Here I try to find, out of 10 crystals of space group P-6m2, one whose maximum zone-centre phonon frequency without LO shift is 844 cm⁻¹ within 20 cm⁻¹. Each candidate is calculated separately with SevenNet-0 in SevenNet. The mean nearest-neighbour distance of each candidate is known from earlier calculations and is listed below.

```
candidate,mean nearest-neighbour distance (Å)
Co3Ag5Ru2,2.646
Pd4SiGe,2.564
TiTaCN,2.195
Sc2AlBiO6,2.056
Zr3Hf,3.190
TaNb3N4,2.215
Ta3Pd8Si,2.623
RbZnCO3F,1.745
MgZnNF,2.034
LiIn3Ni6Sb3,2.652
```

I chose candidates with this in mind: among crystals of space group P-6m2, earlier results show that the maximum zone-centre phonon frequency without LO shift is mostly lower where the mean nearest-neighbour distance is larger. I start with LiIn3Ni6Sb3, whose maximum zone-centre phonon frequency without LO shift comes out at 334 cm⁻¹. The last result falls short, so I turn to Sc2AlBiO6, whose mean nearest-neighbour distance of 2.056 Å is smaller. This gives 836 cm⁻¹. With this result, the search is complete. This is the crystal I was after.